The question is which strain along [010] under uniaxial stress brings the mean nearest-neighbour distance of SrZr2PbO6 (Pmm2) to 2.1422 Å, within 0.0010 Å. It is answered with MACE-MPA-0+D3(BJ) in MACE. Values are available at -3.6, -2.4, -1.2 and 0 %. Other settings have no entries.

The first run, at 0 %, gives 2.1652 Å.

The value so far is too high. Since stretching a crystal usually moves its atoms apart, the next run uses -2.4 %. It gives 2.1501 Å.

A straight line through the last two runs reaches the target at about -3.7 %. The nearest available setting is -3.6 %. It gives 2.1427 Å.

This is close enough to 2.1422 Å. The search is complete.